# Screening crystals that contain bismuth for a given volume per atom

The aim is to find, among 14 crystals that contain bismuth, one with a volume per atom of 30.10 Å³ (tolerance 0.40 Å³). Each candidate is calculated in turn with PET-MAD-S 1.6+D3(BJ) in UPET 0.3.1.

Each candidate with its known mean atomic mass:

```
candidate,structure,mean atomic mass (u)
SrBiS2F,P4/nmm,75.94
YPtBi,half-Heusler,164.32
BiSeCl,P6_3mc,107.80
BiSb3Te5Se,R3m,129.12
Bi2SbAsTe5Se,Pm,133.16
Cs3Bi,Fm-3m,151.93
Ca2Mg4Bi3P,Cm,83.53
BiAsO4,I4_1/a,57.98
BiSb3Te4Se2,Cm,124.26
Bi2S3,R-3m,102.83
Bi6Te3Se4S2,C2/m,134.45
BiSbTe2Se,Pm,132.98
Bi2Sb2Te2SeS3,Pm,109.18
BiSCl,Pnma,92.16
```

Earlier results show that, for crystals that contain bismuth, the volume per atom is mostly larger when the mean atomic mass is higher. This guides which candidate comes next.

Starting with Cs3Bi, the volume per atom comes out as 48.80 Å³.

Above the target, hence SrBiS2F next, whose mean atomic mass of 75.94 u is lower. Result: 22.59 Å³.

By a straight line through the last two results, the target lies at a mean atomic mass of about 97.71 u. The closest remaining crystal, Bi2S3 (102.83 u), gives 25.95 Å³.

From a straight line through the last two points, the mean atomic mass should be near 136.04 u. We choose Bi6Te3Se4S2, with 134.45 u, and obtain 30.11 Å³.

After four runs, Bi6Te3Se4S2 gives 30.11 Å³ and meets the target of 30.10 Å³.